For ZnS (wurtzite), the question is at which biaxial strain in the (0001) plane the density reaches 4.250 g/cm³, within 0.007 g/cm³. Calculations with PBEsol in VASP answer it one run at a time. It helps to keep in mind that the calculations cover just -2.4, -1.6, -0.8 and 0 %, and nothing beyond these settings.

Starting at 0 %, the calculation returns 4.203 g/cm³.
With the current result too low, physics offers a clear hint: stretching a crystal usually lowers its density. Following that hint, the search moves to −1.6 %, which gives 4.297 g/cm³.
If the result changed in a straight line, the target would lie at about −0.80 %. The run at −0.8 %, the nearest available setting, gives 4.249 g/cm³.
With this, the target of 4.250 g/cm³ is met within the tolerance, and no further runs are needed.

For reference, all the runs mentioned so far are collected here in the order they were made.

| strain (%) | density (g/cm³) |
|---|---|
| 0 | 4.203 |
| −1.6 | 4.297 |
| −0.8 | 4.249 |